## Finding the biaxial strain in the (001) plane at which TaNbP2 (Pc) reaches a set in-plane stress

This search finds the biaxial strain in the (001) plane that gives TaNbP2 (Pc) an in-plane stress of −2.953 GPa, within 0.600 GPa. Each run is a PBEsol calculation in VASP. Calculations are available only at -1.5, -0.75, +0.75 and +1.5 %.

Run one, at +1.5 %: 6.160 GPa. So far the result is too high. Because more stretching needs more tensile stress, the search moves to −0.75 %. The result there is −3.218 GPa. This meets the target: at −0.75 %, the value is −3.218 GPa, after two runs. Interpolating between the runs places exactly −2.953 GPa at about −0.686 %.